**K3AuGe4 (Pmmn): setting the density by varying the share of Ge replaced by Si**

The question is at which share of Ge replaced by Si the density of K3AuGe4 (Pmmn) reaches 3.60 g/cm³, within 0.06 g/cm³. This is answered by calculations with r2SCAN in VASP 6.6.1. Calculations can be carried out at 0, 37.5, 62.5, 75 and 100 % only.

At 0 %, a value of 4.14 g/cm³ is obtained.
The first run was made at an extreme of the available settings, and its result was too high. Only settings on one side therefore remain, so 37.5 % was tried next. This gave 3.73 g/cm³.
The change was in the right direction but too small, so the next run was made further on, at 62.5 %. This gives 3.45 g/cm³.
Neither 37.5 % nor 62.5 % gives a result within tolerance, although the target of 3.60 g/cm³ lies between them and no setting exists in between. The nearer of the two is 37.5 %, at 3.73 g/cm³. Interpolating linearly, the target would be reached at about 49 %.